Search among crystals of space group P6/mmm for a target density

Which of 11 crystals of space group P6/mmm has a density of 5.95 g/cm³, within 0.30 g/cm³? The density is calculated with LDA in SIESTA 5.4.2, one candidate at a time. Candidates, with their mean atomic mass as already known:

| candidate | mean atomic mass (u) |
|---|---|
| ZrCo6Ge6 | 67.7 |
| YAl3Ag2 | 64.3 |
| Ni3AuSn2 | 101.7 |
| NbSi2 | 49.7 |
| YCu5 | 67.8 |
| CoSn | 88.8 |
| InNi3Sn2 | 88.1 |
| SrHfCu10 | 75.1 |
| KAu5 | 170.7 |
| ZrB2 | 37.6 |
| WB2 | 68.5 |

Earlier results for crystals of space group P6/mmm show that those with a higher mean atomic mass mostly have a higher density. This guides the choice of candidates.

First, InNi3Sn2 is calculated. Result: 9.01 g/cm³. This is too high, so the next candidate has a lower mean atomic mass: NbSi2, with 49.7 u. It gives 5.79 g/cm³. The crystal meets the criterion, so no further candidate is needed. Total: two runs.